Search among crystals of space group P2_1/c for a given formation energy

The task is to find, among 11 crystals of space group P2_1/c, one whose formation energy is −0.22 eV/atom within 0.03 eV/atom. Calculations use PBE+U in VASP, one crystal at a time.

The table lists the volume per atom of every candidate, taken from earlier calculations.

| candidate | volume per atom (Å³) |
|---|---|
| Zn2FeAs2O8 | 14.08 |
| Eu2Cr2MoSi4 | 17.41 |
| VAg2O3 | 14.34 |
| VMnO3 | 10.47 |
| Fe2NiAs2O8 | 12.71 |
| Mn3Ge2O8 | 12.43 |
| CoAu2F8 | 15.46 |
| Mn2FeSbO6 | 11.20 |
| MnIn2CoO6 | 11.04 |
| V2Cu6O7 | 12.55 |
| MnTe2O6 | 15.45 |

The choice is guided by earlier results for crystals of space group P2_1/c: where the volume per atom is larger, the formation energy is mostly higher as well.

The first candidate is Zn2FeAs2O8. Its formation energy comes out at −1.76 eV/atom.

Below the target. A larger volume per atom is tried with Eu2Cr2MoSi4 (17.41 Å³), which gives −0.20 eV/atom.

This crystal is the one looked for, found after two runs.